## Hf3Ge3N8 (P-6): finding the biaxial strain in the (0001) plane that gives a chosen minimum direct gap

We seek the biaxial strain in the (0001) plane at which the minimum direct gap of Hf3Ge3N8 (P-6) comes to 2.024 eV, within 0.006 eV. Each run is a calculation with r2SCAN in VASP 6.6.1. The settings open to calculation are -3, -2, -1 and 0 %.

We begin at 0 %. The result is 2.042 eV. The opening run sat at one end of the range of settings. Its value is too high. This leaves only the settings on one side. The search continues with -2 %, which yields 1.969 eV. The target lies between the results at -2 % and 0 %. The next run is therefore at -1 %, between the two, and gives 2.027 eV. The tolerance is satisfied. The search therefore ends. By interpolation, a value of precisely 2.024 eV corresponds to about -1.05 %.